# Tuning the density of BaSn2PbO6 (P4/mmm) by strain along [110] under uniaxial stress

This search finds the strain along [110] under uniaxial stress for which BaSn2PbO6 (P4/mmm) reaches a density of 8.290 g/cm³, with a tolerance of 0.006 g/cm³. Runs use r2SCAN+rVV10 in VASP 6.6.1. The answer must come from runs at -1.6, -0.8, 0, +0.8 and +1.6 %, since these are the only settings that can be computed.

The search begins at +1.6 %, with a result of 8.174 g/cm³. Stretching a crystal usually lowers its density. As the value is too low, +0.8 % is the next setting to try. It gives 8.207 g/cm³. The last step went the right way but not far enough. The next run, at −0.8 %, gives 8.271 g/cm³. A linear estimate from the last two runs puts the target at about −1.27 %. The run at −1.6 %, the closest setting, gives 8.302 g/cm³. Look at −1.6 % and −0.8 %. No other setting lies between them. The target of 8.290 g/cm³ falls between their results. But both results miss the tolerance. So the search ends with −1.6 % as the closest, at 8.302 g/cm³. Drawing a straight line between the two results gives about −1.29 %.